### The transverse speed of sound of crystals of space group P-4m2 and the selection of a candidate

In this section, 13 crystals of space group P-4m2 were searched for one with a transverse speed of sound of 3.331 km/s to within 0.080 km/s. The runs were made one after another with PBEsol in VASP.

The table below lists the volume per atom of the candidates, taken from earlier calculations.

| candidate | volume per atom (Å³) |
|---|---|
| AlIn3Sb4 | 33.21 |
| Zn4Te3Se | 26.50 |
| Li2Zn2AsP | 16.07 |
| Nb2Co2SiGe | 14.68 |
| In3AgP2Te2 | 28.99 |
| CsKMgSe2 | 33.51 |
| ZnBeSe2 | 19.56 |
| AlGa2InAs4 | 24.06 |
| In3CuP2Te2 | 27.46 |
| GeSiC2 | 11.09 |
| Be4Te3Se | 20.76 |
| In3AuP2Te2 | 28.87 |
| CaCdO2 | 16.65 |

Among crystals of space group P-4m2, a larger volume per atom had mostly gone with a lower transverse speed of sound in earlier results. The choice of candidates followed this trend.

A first calculation, for ZnBeSe2, gave a transverse speed of sound of 2.775 km/s. The result fell short of the target, and a candidate with a smaller volume per atom was chosen, Li2Zn2AsP at 16.07 Å³. This gave 3.375 km/s. This result met the target of 3.331 km/s within the tolerance, so the crystal sought had been identified after two runs.